Target band gap for GaBAs2 (P-4m2), varying the biaxial strain in the (001) plane

For GaBAs2 (P-4m2), the biaxial strain in the (001) plane is varied until the band gap is 0.45 eV within 0.02 eV. Each run is an LDA calculation in GPAW 26.7.0. Possible settings: -2.4, 0, +1.2 and +2.4 % only.

Starting at +2.4 %: 0.50 eV. The first run used an extreme setting and gave a value that is too high, so only settings on one side remain. Next is 0 %, which gives 0.27 eV. Target bracketed by 0 % and +2.4 %. Next run at +1.2 %, between them: 0.44 eV. Close enough to 0.45 eV, and the search stops here.